The strain along [0001] under uniaxial stress required for a given elastic constant C33 of ScAlInN3 (P3m1)

The elastic constant C33 of ScAlInN3 (P3m1) depends on the strain along [0001] under uniaxial stress. The setting at which it reaches 431.4 GPa, within 0.6 GPa, is located here by calculations with PBEsol in Quantum ESPRESSO. Calculations can be performed only at the following settings: 0, +1, +2 and +3 %.

The initial run is made at 0 %. It gives 439.0 GPa.

The first run used a setting at one end of the available range, and its result was too high. Only settings on one side therefore remain, and the next run uses +2 %, which gives 431.5 GPa. This value lies within the tolerance, so no further runs are needed.